At what pressure does the minimum direct gap of Ba2ZrTiO6 (Fm-3m) come to 2.45 eV, within 0.01 eV? To answer this, we ran calculations with PBE in VASP 6.6.1 at a sequence of settings. The calculations could only be carried out at 0, 5, 10 and 20 GPa, so the answer has to be read from these settings.

The search opened with a run at 0 GPa, which gave 2.33 eV.
After the first run, made at an extreme of the range, came out too low, the direction of the search was fixed, and the following run at 10 GPa produced 2.47 eV.
Since the results at 0 GPa and 10 GPa bracket the target, the next run was placed at 5 GPa, in between, and gave 2.41 eV.
The settings 5 GPa and 10 GPa are neighbours, and the target of 2.45 eV lies between their results, yet both miss it by more than the tolerance allows. The closest result came from 10 GPa, at 2.47 eV, and a linear interpolation suggests the target would be reached at about 8.3 GPa.

To close this part of the report, the table below sets out each run in the order in which it was made.

\begin{tabular}{lr}
\hline
pressure (GPa) & minimum direct gap (eV) \\
\hline
0 & 2.33 \\
10 & 2.47 \\
5 & 2.41 \\
\hline
\end{tabular}